### Finding the strain along [001] under uniaxial stress that gives KZnF3 (cubic perovskite) a chosen mean nearest-neighbour distance

Target: a mean nearest-neighbour distance of 2.235 Å ± 0.001 Å for KZnF3 (cubic perovskite). Setting varied: strain along [001] under uniaxial stress. Method: MACE-MPA-0, run in MACE 0.3.16. Only the settings -2.4, -1.6, -0.8 and 0 % are available for runs.

At -2.4 % the first run gives 2.223 Å. The result so far is too low. As stretching a crystal usually moves its atoms apart, the search moves to -1.6 %, which yields 2.229 Å. A straight line through the last two runs reaches the target at about -0.80 %. The nearest available setting is -0.8 %, which gives 2.235 Å. The target 2.235 Å is met within the tolerance, and the search ends.